## Setting the effective electron mass of LaYAl2O6 (R32) by varying the biaxial strain in the (0001) plane

We look for the biaxial strain in the (0001) plane that brings the effective electron mass of LaYAl2O6 (R32) to 1.275 mₑ, allowing a tolerance of 0.005 mₑ. The calculations use LDA in GPAW. Structural relaxation was carried out earlier with PBE and not repeated for these calculations. Since calculations could be done at -1.5, -1, -0.5 and 0 % only, the question must be answered among these values.

Starting at 0 %, we find 1.290 mₑ.

Starting from the end of the range gave a value that was too high. That leaves settings on one side only. With -0.5 % the result is 1.275 mₑ.

That is close enough to 1.275 mₑ, and the search stops after two runs.